This search went through 9 crystals of space group P2_1/m to find one with a minimum direct gap of 2.8 eV, within 0.1 eV, with the minimum direct gap obtained for each candidate in turn from rVV10 calculations in the unnamed code. The table below gives the mean nearest-neighbour distance for each candidate, taken from calculations made earlier.

```
candidate  mean nearest-neighbour distance (Å)
ZnGeO2                                   1.955
ZnPbO2                                   2.055
PbH9C3Cl                                 1.295
WMoO6                                    1.791
ThTe3                                    3.031
GeH9C3I                                  1.269
PbH9C3I                                  1.324
SnH9C3I                                  1.297
SiH9C3Cl                                 1.228
```

The choice of the next candidate followed earlier results for crystals of space group P2_1/m, in which a larger mean nearest-neighbour distance was mostly accompanied by a smaller minimum direct gap.

We started with SiH9C3Cl, which gave 5.6 eV. Since the value was too high, the next candidate had a larger mean nearest-neighbour distance. This was ZnPbO2, with a mean nearest-neighbour distance of 2.055 Å, and it gave 1.6 eV. From the last two results, a linear estimate pointed to a mean nearest-neighbour distance of about 1.807 Å. Among the remaining candidates, WMoO6 was closest, with 1.791 Å, and its result was 2.2 eV. The last two results, joined by a straight line, suggested a mean nearest-neighbour distance of about 1.527 Å. The next run was therefore for PbH9C3I, at 1.324 Å, and gave 2.8 eV. This was the crystal we had been looking for, and the search ended there.